Which pressure puts the minimum optical phonon frequency of RbN3 (P4/mmm) at 133.3 cm⁻¹, allowing 3.0 cm⁻¹ either way? Runs with PBEsol in Quantum ESPRESSO provide the answer. The calculations could be run only at 0, 4, 8 and 12 GPa.

The first run, at 0 GPa, gives 97.2 cm⁻¹. The first result, from an end of the range, was too low. All remaining settings lie on one side of it. The next choice is 8 GPa. That run returns 152.9 cm⁻¹.

By a linear estimate, the target lies near 5.2 GPa. The next run uses the closest setting, 4 GPa. It returns 132.7 cm⁻¹. It lies within the tolerance of the target. No further run is needed.

All of the calculations described so far appear below. They are listed in the order they were run.

| pressure (GPa) | min. optical phonon at Γ (cm⁻¹) |
|---|---|
| 0 | 97.2 |
| 8 | 152.9 |
| 4 | 132.7 |